At which biaxial strain in the (001) plane does the strain normal to the plane of Ni (fcc) come to 1.592 %, within 0.200 %? The question was answered with PBE calculations carried out in VASP. Runs are available at -1.5, -0.75, +0.75 and +1.5 % and at no other settings, which means the setting in question can only be one of these.

The search begins at +0.75 %, where the result is −0.855 %. It is known that a crystal that is stretched in a plane usually gets thinner across it. With the current value too low, this pointed the search toward −0.75 %, and the run there gave 0.829 %. From a straight line through the last two runs, the target should be reached at about −1.43 %. The next run is therefore made at −1.5 %, the nearest setting available, and gives 1.658 %. Since the value is within the tolerance, the search ends at this run, having used three runs in total.

The table below lists every run described above, in the order in which it was carried out.

| strain (%) | normal strain (%) |
|---|---|
| 0.75 | −0.855 |
| −0.75 | 0.829 |
| −1.5 | 1.658 |